The aim here is to find, among 13 films with (11-20) faces, one with an electron affinity of 3.5 eV to within 0.1 eV. Each candidate gets its own PBE+D3(BJ) calculation in GPAW, one after the other. Before these calculations, we relaxed all structures with PBE. From previous calculations we know the band gap for every candidate. Here they are:

| candidate | crystal structure | film | band gap (eV) |
|---|---|---|---|
| In3As2P(11-20) | P3m1 | 6.5 Å | 0.64 |
| Cd2Si2SbAs3(11-20) | – | 8 Å, Sb at the surface | 0.26 |
| ZnCdTe2(11-20) | P3m1 | 9.0 Å | 1.71 |
| Al2Ga2BiSb2P(11-20) | – | 9 Å, P at the surface | 0.61 |
| GaBAs2(11-20) | R3m | 3.7 Å | 1.40 |
| ZnBeTeS(11-20) | R3m | 7.8 Å | 2.27 |
| CaClF(11-20) | P6_3/mmc | 5.9 Å | 4.76 |
| AlGaSbAs(11-20) | P3m1 | 10.6 Å | 0.98 |
| SiPb(11-20) | wurtzite | 8.8 Å | 0.37 |
| ZnSiN2(11-20) | R-3m | 5.7 Å | 1.14 |
| Cd2Si2BiAs3(11-20) | – | 8 Å, Bi at the surface | 0.24 |
| CdSiAs2(11-20) | – | 8 Å, As at the surface | 0.35 |
| Cd3SeS2(11-20) | P3m1 | 8.5 Å | 1.53 |

For films with (11-20) faces, past results suggest that a smaller electron affinity usually comes with a larger band gap. We pick candidates with that in mind.

First up is Cd2Si2SbAs3(11-20), with an electron affinity of 4.4 eV.

Too high. Going to a larger band gap, we tried ZnCdTe2(11-20) (1.71 eV) and got 3.7 eV.

A straight line through the last two results puts the target at a band gap of about 2.12 eV. Of the candidates left, ZnBeTeS(11-20) comes closest, with 2.27 eV, and it gives 3.0 eV.

We are stopping the search at this point. Based on what we have computed and on the rule we followed, the wanted band gap lies somewhere between 1.71 eV and 2.27 eV. None of the candidates still untried sits in that interval. For the record, ZnCdTe2(11-20)'s value of 3.7 eV was the closest we got.